A survey of crystals of space group Cm that contain arsenic for a target transverse speed of sound

Among 14 crystals of space group Cm that contain arsenic, we seek one whose transverse speed of sound is 2.62 km/s within 0.05 km/s, calculating candidates one by one with PET-OMAD-S in UPET.

The mean nearest-neighbour distance of every candidate is already known from previous calculations. The values are as follows.

<table>
<tr><th>candidate</th><th>mean nearest-neighbour distance (Å)</th></tr>
<tr><td>Al3In3As5P</td><td>2.48</td></tr>
<tr><td>Sc2AsN</td><td>2.21</td></tr>
<tr><td>Al2AsP</td><td>2.39</td></tr>
<tr><td>Al3Ga3As2N4</td><td>2.02</td></tr>
<tr><td>Al3SbAs2</td><td>2.49</td></tr>
<tr><td>Al4GaIn3As2P6</td><td>2.41</td></tr>
<tr><td>AlGaIn2Sb2As2</td><td>2.57</td></tr>
<tr><td>Al4Ga2Sb3As3</td><td>2.51</td></tr>
<tr><td>Ga3SbAsP</td><td>2.42</td></tr>
<tr><td>Al3As2P</td><td>2.41</td></tr>
<tr><td>Ga3In3SbAs2P3</td><td>2.47</td></tr>
<tr><td>AlGa2In2As3P2</td><td>2.44</td></tr>
<tr><td>Al6SbAs3P2</td><td>2.42</td></tr>
<tr><td>AlGa2InAs2N2</td><td>2.11</td></tr>
</table>

Which candidate to try is decided with reference to crystals of space group Cm that contain arsenic, for which earlier work shows that a larger mean nearest-neighbour distance is mostly accompanied by a lower transverse speed of sound.

For Al2AsP, the first crystal calculated, the transverse speed of sound is 3.55 km/s.

Being too high, the result points towards a larger mean nearest-neighbour distance. The choice falls on AlGaIn2Sb2As2 (2.57 Å), which gives 2.18 km/s.

On a linear estimate from the last two results, the target corresponds to a mean nearest-neighbour distance of roughly 2.51 Å. The closest remaining candidate is Al4Ga2Sb3As3, at 2.51 Å, which yields 2.62 km/s.

The target of 2.62 km/s is matched to within the tolerance, and the search among the crystals stops here.